## Lattice parameter a of Cu (fcc) as a function of share of Cu replaced by Ag

PET-OMat-S calculations in UPET 0.3.1 locate the share of Cu replaced by Ag that gives Cu (fcc) a lattice parameter a of 3.651 Å, within 0.004 Å. We can run calculations only at 0, 3.7, 6.25 and 12.5 %.

Starting at 0 %, the result is 3.612 Å. The search opens at the extreme end of the range, and the result there is too low. That leaves settings on one side only. We run 6.25 % next and obtain 3.652 Å. That result meets the tolerance, and the search ends after two runs. Exactly 3.651 Å falls at approximately 6.09 % when we interpolate between runs.